Adjustment of pressure to meet a mean nearest-neighbour distance specification for TaWMo2Si4Ge4 (Imm2)

To find the pressure that brings the mean nearest-neighbour distance of TaWMo2Si4Ge4 (Imm2) to 2.651 Å (within 0.004 Å), a series of PBE calculations was run in CP2K. Runs are available only at 0, 5, 10 and 20 GPa.

The first run, at 0 GPa, gives 2.670 Å. Current result: too high. It is known that pressure usually brings the atoms closer together. That points to 10 GPa, which gives 2.631 Å. The next setting comes from a straight line through the last two runs, which hits the target at roughly 4.9 GPa. Nearest available is 5 GPa, with 2.650 Å. That is within tolerance of the target, so the search stops here.